This search looked for a crystal among 12 crystals that contain scandium whose shear modulus was 68 GPa to within 3 GPa. Each candidate was calculated separately with PET-OMat-S in UPET 0.3.1. Earlier calculations had already given formation energy for every candidate. These values are listed below.

| candidate | formation energy (eV/atom) |
|---|---|
| ScRu (CsCl type) | -0.50 |
| YScAlN3 (Cmmm) | -1.43 |
| Sc5TiN6 (P-3m1) | -1.94 |
| YSc2Ga2InN6 (Cm) | -0.85 |
| YSc4InN6 (Cm) | -1.53 |
| ScTaMn4 (P-6m2) | -0.22 |
| Sc2GaN3 (I4/mmm) | -1.28 |
| ScTaMnCo (P4mm) | -0.23 |
| ScAl5N6 (P3m1) | -1.45 |
| Sc2GaIn3N6 (Cm) | -0.48 |
| ScHfMn4 (F-43m) | -0.23 |
| Y3Sc2AlN6 (P3m1) | -1.64 |

The choice was guided by earlier results for crystals that contain scandium: in most of them, a higher formation energy came with a lower shear modulus. The search began with Sc2GaN3, whose shear modulus came out as 130 GPa. The value was too high. The search moved to a higher formation energy with ScTaMnCo (-0.23 eV/atom), which gave 70 GPa. This crystal was within the tolerance of the target, and the search ended after two runs.